Problem: at which thickness of a hydrogen-capped film with (110) faces does the minimum direct gap of SiC (zinc blende) reach 2.85 eV, within 0.06 eV? We answer this with HSE06@PBE calculations in GPAW. Structural relaxation was not part of these runs: it had been done before with PBE. Calculations are available only at the following settings: 4.6, 7.7, 10.8 and 13.9 Å.

A first calculation at 7.7 Å returns 3.15 eV. This is too high. With one point we cannot tell which way to go, so a second run is made at 13.9 Å. It gives 2.68 eV.

The results at 7.7 Å and 13.9 Å bracket the target. At 10.8 Å, in between, we obtain 2.84 eV. This is within the tolerance, so the search ends.